# Searching crystals that contain rhenium for a chosen Young's modulus

We look for the crystal among 10 crystals that contain rhenium whose Young's modulus is 195.75 GPa, within 7.00 GPa, and calculate the Young's modulus of one candidate at a time with SevenNet-l3i5 in SevenNet.

The table below collects the formation energy of every candidate, taken from earlier calculations.

<table>
<tr><th>candidate</th><th>structure</th><th>formation energy (eV/atom)</th></tr>
<tr><td>AgReO4</td><td>I4_1/a</td><td>−1.25</td></tr>
<tr><td>ZrHf3V2Re6</td><td>P3m1</td><td>−0.41</td></tr>
<tr><td>NaReO4</td><td>I4_1/a</td><td>−1.81</td></tr>
<tr><td>NbReP</td><td>Pnma</td><td>−0.61</td></tr>
<tr><td>MnReGe2</td><td>P2_1</td><td>−0.06</td></tr>
<tr><td>LiReO4</td><td>Fd-3m</td><td>−1.78</td></tr>
<tr><td>ReMoC2S2</td><td>P2/m</td><td>0.45</td></tr>
<tr><td>Y2AlRe2Sb</td><td>Amm2</td><td>−0.32</td></tr>
<tr><td>LiDy4Cd2Re</td><td>R-3m</td><td>−0.08</td></tr>
<tr><td>AlRe2B2</td><td>Cmmm</td><td>−0.23</td></tr>
</table>

The choice follows a trend from earlier results for crystals that contain rhenium: those with a higher formation energy mostly have a higher Young's modulus.

We begin with ZrHf3V2Re6 and obtain 29.70 GPa. The result falls short of the target. We turn to a crystal with a higher formation energy, ReMoC2S2 with 0.45 eV/atom, and obtain 192.94 GPa. This matches the target of 195.75 GPa, and the search stops after two runs.